Screening crystals that contain magnesium for a target minimum optical phonon frequency

Among 10 crystals that contain magnesium, we seek one whose minimum optical phonon frequency equals 18.51 cm⁻¹ within 4.00 cm⁻¹, evaluating the candidates one after another with PBEsol in the unnamed code. Earlier calculations provide the bulk modulus for every candidate, as summarised below.

```
candidate	structure	bulk modulus (GPa)
MgGeN2	R-3m	197.58
Mg3Zn2Hg3Se8	Cmm2	52.54
Mg3Cd3SeS5	Pmm2	78.55
LiMg2GaS4	I-42m	51.15
Mg3Zn2CdSe3S3	P31m	58.29
Y3MgN	Pm-3m	77.21
MgZnCd2S4	P3m1	62.83
MgCd4Te5	R3m	40.21
MgSn2Sb2	R-3m	46.84
MgZn4O5	I-4	139.22
```

Since earlier results for crystals that contain magnesium show a higher bulk modulus mostly accompanying a higher minimum optical phonon frequency, the search among them relied on this tendency.

We begin with MgSn2Sb2, which gives 59.05 cm⁻¹. The value exceeds the target, so the next candidate has a lower bulk modulus. This is MgCd4Te5, with 40.21 GPa, and it gives 20.41 cm⁻¹. That places it within the tolerance, and the search concludes after two runs.